The aim is to find, among 11 crystals of three elements, one with a density of 6.859 g/cm³, within 0.200 g/cm³. Candidates are calculated one after the other with r2SCAN in the unnamed code.

Candidates, with their mean atomic mass as already known:

| candidate | mean atomic mass (u) |
|---|---|
| K2Sn2O3 (R-3m) | 51.94 |
| CuAuPd2 (P3m1) | 118.34 |
| B2AsN (P-4m2) | 27.64 |
| SrLiO2 (P4/mmm) | 31.64 |
| TmInCu2 (Heusler) | 102.71 |
| LaOs4Sb12 (Im-3) | 138.88 |
| Si5GeSn2 (Cm) | 56.31 |
| Zn3TeS2 (P3m1) | 64.64 |
| Zn6Te5Se (C2/m) | 92.44 |
| TiNiSi4 (R-3m) | 36.48 |
| Al2GaIn (Pm) | 59.63 |

The search is guided by earlier results for crystals of three elements, in which a higher mean atomic mass mostly came with a higher density.

Run 1: Al2GaIn, with a density of 5.154 g/cm³. The result falls short of the target. Next comes Zn6Te5Se, whose mean atomic mass is higher at 92.44 u. Result: 6.739 g/cm³. This matches 6.859 g/cm³ within the tolerance. The search ends here.